Searching among nitrogen-doped crystals that contain tin for a crystal with a prescribed change in volume per atom

In this protocol the change in volume per atom of 13 nitrogen-doped crystals that contain tin is calculated one crystal after the other with PET-OMat-S in UPET until one of them reaches -3.383 % within 0.200 %. The starting point is the distance to the site's neighbours of the candidates, taken from earlier calculations and given in the following table.

```
candidate   crystal structure                     defect  mean distance to neighbours (Å)
Si4Ge2SnC3               P3m1  N-doped, cell of 30 atoms                            1.840
SnS2                    Fd-3m  N-doped, cell of 24 atoms                            2.174
Si2GeSnC2                P3m1  N-doped, cell of 24 atoms                            2.095
Ge3SnO8                  Cmmm  N-doped, cell of 24 atoms                            1.987
TiSn3S8                  R-3m  N-doped, cell of 24 atoms                            2.076
Zn2Sn3O8               P6_3mc  N-doped, cell of 26 atoms                            2.106
SiGe2Sn3                 P3m1  N-doped, cell of 24 atoms                            2.286
SnSiO4                   Cmmm  N-doped, cell of 24 atoms                            1.804
ZnSnO3                    R32  N-doped, cell of 40 atoms                            2.107
Si4SnC5                    Cm  N-doped, cell of 30 atoms                            1.901
Si3Sn2C5                 P3m1  N-doped, cell of 30 atoms                            2.007
Si4Ge3Sn5                P3m1  N-doped, cell of 36 atoms                            2.192
HfSn3Se8                 R-3m  N-doped, cell of 24 atoms                            2.201
```

Among nitrogen-doped crystals that contain tin, a larger distance to the site's neighbours has in earlier results mostly gone together with a smaller change in volume per atom. The search uses this to decide which candidate to try. The first candidate is N-doped Si3Sn2C5, for which the change in volume per atom comes out as -0.451 %. The result is above the target, so we continue with N-doped SiGe2Sn3, a candidate with a larger distance to the site's neighbours (2.286 Å), and obtain -3.905 %. By a straight line through the last two results, the target lies near a distance to the site's neighbours of 2.244 Å. N-doped HfSn3Se8 comes closest among the rest (2.201 Å) and gives -3.457 %. With -3.457 %, N-doped HfSn3Se8 satisfies the target of -3.383 %, and the search ends after three runs.